At which biaxial strain in the (100) plane does the in-plane stress of GeSnSe4 (P2/m) come to 1.83 GPa, within 0.30 GPa? This is answered with LDA in CP2K. Runs are available only at -3, -1.5, +1.5 and +3 %.

A first run is made at +1.5 %. The result is 1.26 GPa. The next run uses +3 % and gives 2.01 GPa. This choice follows from the last result, which was too low, and from the fact that more stretching needs more tensile stress. This meets the target of 1.83 GPa within the tolerance. The search is complete. Between the runs, an interpolation gives +2.64 % as the setting for exactly 1.83 GPa.